**Adjusting the biaxial strain in the (0001) plane to reach a target strain normal to the plane in ZrHfAl4C5 (R3m)**

A value of the biaxial strain in the (0001) plane is looked for at which the strain normal to the plane of ZrHfAl4C5 (R3m) lies within 0.070 % of -0.675 %. The calculations are done in VASP with PBEsol. Runs are restricted to a fixed set of settings, namely -1.5, -0.75, +0.75 and +1.5 %.

First, the calculation is run at +0.75 %, giving -0.332 %. A value that is too high has been obtained. As a crystal that is stretched in a plane usually gets thinner across it, the next run is made at +1.5 %. This run yields -0.655 %. The required accuracy has been reached, and the search is finished with two runs.